### Which biaxial strain in the (10-10) plane gives the wanted mean nearest-neighbour distance for TaNbC (P3m1)

I look for the biaxial strain in the (10-10) plane that gives TaNbC (P3m1) a mean nearest-neighbour distance of 2.182 Å, within 0.001 Å. Method: PET-OMat-S, run in UPET. Only 0, +1.5, +3 and +4.5 % can be computed, so I stay with those.

The first run, at 0 %, gives 2.194 Å. I started at one end of the available settings and the value was too high. Every remaining setting lies on one side. With +1.5 % the value is 2.186 Å. Right way, too small a step. I try +3 %, which gives 2.182 Å. This result is within the tolerance, so no further runs are needed.

All runs described above are listed below in the order I made them.

```
strain (%)  mean nearest-neighbour distance (Å)
0                                         2.194
1.5                                       2.186
3                                         2.182
```